## Matching a wanted density within crystals that contain palladium

Among 17 crystals that contain palladium, we look for one with a density of 6.60 g/cm³, within 0.30 g/cm³. Each candidate is calculated in turn with PBE in CP2K. The mean atomic mass of each candidate is already known and listed below.

| candidate | mean atomic mass (u) |
|---|---|
| Pd2SnBi (P-6m2) | 135 |
| Ag3Pd (I4/mmm) | 108 |
| PdO2 (rutile) | 46 |
| ZrPd2PtGe2 (P2/m) | 107 |
| AuPd4 (R-3m) | 125 |
| PdPtSi2 (Pmn2_1) | 89 |
| AgAuPd6Sn4 (P-3m1) | 118 |
| CoPdSiGe (Pmm2) | 67 |
| Ni3Pd (P6_3/mmc) | 71 |
| NiPdP (P-62m) | 65 |
| Fe3Pd (Cu3Au type) | 68 |
| Pd3IrSi4 (Pm) | 78 |
| PdS (P4_2/m) | 69 |
| NiPd5Te6 (P-3m1) | 113 |
| K2PdF4 (I4/mmm) | 37 |
| K4NiPdAs4 (C2/m) | 62 |
| CuPd2Sn (P-6m2) | 99 |

Earlier results for crystals that contain palladium show that those with a higher mean atomic mass mostly have a higher density. This guides the choice among the candidates. For NiPd5Te6, calculated first, the result is 8.52 g/cm³. Since the value exceeds the target, PdPtSi2 follows, with a lower mean atomic mass of 89 u. It yields 9.72 g/cm³. The result for PdPtSi2 moved away from the target, against the rule of thumb. So the mean atomic mass is not all that counts, and the search continues. To lower the result, we choose PdO2, whose mean atomic mass of 46 u is lower. The calculation gives 6.80 g/cm³. With a value this close to the target of 6.60 g/cm³, this crystal is the answer, found after three runs.